Data for crystals of space group P2_1/c: locating a given mean nearest-neighbour distance

Calculations with PBE in VASP are used to find, among 14 crystals of space group P2_1/c, one whose mean nearest-neighbour distance is 2.03 Å within 0.04 Å. Candidates are taken one at a time.

For every candidate, the mean atomic mass is known in advance:

\begin{tabular}{lr}
\hline
candidate & mean atomic mass (u) \\
\hline
RuP4 & 45 \\
FeTeS & 72 \\
MgSiO3 & 20 \\
Cs2Se & 115 \\
VMnO4 & 28 \\
GeS2O6 & 26 \\
MgBeTe4 & 91 \\
NiPdGe2 & 78 \\
MgGeN2 & 31 \\
GeTe2O6 & 47 \\
TaIrO4 & 73 \\
RhSi & 65 \\
GeSe2O6 & 36 \\
WO3 & 58 \\
\hline
\end{tabular}

Among crystals of space group P2_1/c, a higher mean atomic mass has mostly gone with a larger mean nearest-neighbour distance in earlier results, and the choice of candidates is guided by this.

First, VMnO4 is calculated, giving a mean nearest-neighbour distance of 1.89 Å.

Since the result falls short of the target, GeSe2O6 is chosen next for its higher mean atomic mass of 36 u. Its value is 1.76 Å.

The value for GeSe2O6 departs from the target, contrary to expectation from its mean atomic mass. Other factors play a part, and the search proceeds. Since the result falls short of the target, GeTe2O6 is chosen next for its higher mean atomic mass of 47 u. Its value is 1.91 Å.

A straight line through the last two results puts the target at a mean atomic mass of about 56 u. Of the candidates left, WO3 comes closest (58 u), and it gives 1.81 Å.

With WO3 the result moves the wrong way, so the mean atomic mass is only a rough guide. The search continues from here. Since the result falls short of the target, TaIrO4 is chosen next for its higher mean atomic mass of 73 u. Its value is 2.03 Å.

This is the crystal sought, as its value is close enough to 2.03 Å.